# Setting the lattice parameter a of NbCl4 (C2/m) through the pressure

Which pressure brings the lattice parameter a of NbCl4 (C2/m) to 11.331 Å? We accept anything within 0.020 Å. To find out, we run optB88-vdW in SIESTA 5.4.2. The catch is that runs exist for 0, 0.5, 1 and 2 GPa and for nothing in between.

First try: 0 GPa. That gives 11.725 Å. Right now we are too high. From physics, pressure usually shortens the lattice parameters. So the next run should use 1 GPa. That run gives 11.487 Å. From a straight line through the last two runs, the target sits at roughly 1.66 GPa. Running at 2 GPa, the closest option, gives 11.318 Å. That meets the target. At 2 GPa the value is 11.318 Å. It took three runs.